### Target band gap among crystals of three elements

The aim is to find, among 11 crystals of three elements, one with a band gap of 1.731 eV (tolerance 0.200 eV). Candidates are calculated one by one using r2SCAN in VASP 6.6.1. The calculations use structures previously relaxed with a different method, PBE. The table below gives the known mean atomic mass for every candidate.

```
candidate	structure	mean atomic mass (u)
LaGaO3	cubic perovskite	51.3
PbSnS2	R-3m	97.5
ZrHfO4	R-3m	55.6
MnFePt6	P4/mmm	160.2
TaNbO5	Cmcm	50.6
VMo3P4	Pmm2	57.8
Ga6InSb7	R3m	99.0
MgGeO3	C2/m	29.0
In3AsP2	C222_1	80.2
HfVN2	P-3m1	64.4
NaIO4	I4_1/a	35.6
```

Earlier work on crystals of three elements suggests that their mean atomic masses and band gaps mostly move in opposite directions, a higher mean atomic mass going with a smaller band gap. That guided the selection here.

The search begins with MgGeO3, whose band gap comes out at 2.925 eV. The value is above the target, so VMo3P4 is chosen for its higher mean atomic mass of 57.8 u. Its result is 0.000 eV. On a linear estimate the target corresponds to a mean atomic mass of about 40.8 u. Among those left, NaIO4 lies closest with 35.6 u. Its result is 2.465 eV. Taking the last two results as points on a straight line places the target at a mean atomic mass near 42.2 u. With 50.6 u, TaNbO5 is the nearest remaining candidate. It gives 1.713 eV. As this is close enough to the target of 1.731 eV, no further crystals were examined.